We want the maximum zone-centre phonon frequency without LO shift of MgCl2 (R-3m) at 306.4 cm⁻¹, within 1.0 cm⁻¹. Calculations with MACE-MPA-0+D3(BJ) in MACE 0.3.16 tell us which biaxial strain in the (0001) plane achieves this. We restrict the search to -1.2, 0, +1.2 and +2.4 %, since these are the only settings at which a run is possible.

At 0 %, our first run yields 325.4 cm⁻¹. That is too high, and one run does not show which way to go, so we try −1.2 %. It gives 335.1 cm⁻¹. If we draw a straight line through the last two results, it hits the target near +2.4 %. At +2.4 %, the nearest setting, we obtain 306.5 cm⁻¹. That value lies close enough to the target, 306.4 cm⁻¹, and we stop after three runs.